# Which of the crystals with the fluorite structure reaches a target Young's modulus

Which of 13 crystals with the fluorite structure has a Young's modulus of 218.0 GPa, within 10.0 GPa? We calculate the Young's modulus candidate by candidate with PBE in VASP 6.6.1. The following table gives the formation energy of the candidates, as obtained in earlier calculations.

| candidate | formation energy (eV/atom) |
|---|---|
| PbF2 | -2.3937 |
| NiCu2 | 0.4344 |
| SnO2 | -1.3964 |
| HfO2 | -3.4798 |
| SrCl2 | -2.5205 |
| LiGa2 | -0.0307 |
| ZrO2 | -3.3887 |
| NiPt2 | 0.2137 |
| LuH2 | -0.6534 |
| TiO2 | -2.7713 |
| CeO2 | -3.4711 |
| BaF2 | -3.8683 |
| CoCu2 | 0.6632 |

Among crystals with the fluorite structure, a higher formation energy has mostly gone together with a lower Young's modulus in earlier results, and the search makes use of this.

We start with LiGa2. The calculation gives 20.8 GPa.

Since the result is too low, we go to a lower formation energy: ZrO2, at -3.3887 eV/atom, gives 271.5 GPa.

A straight line through the two latest results points to a formation energy near -2.6721 eV/atom. Of the candidates left, TiO2 (-2.7713 eV/atom) fits best. It gives 222.2 GPa.

This crystal is the one the search looks for, and the search ends after three runs.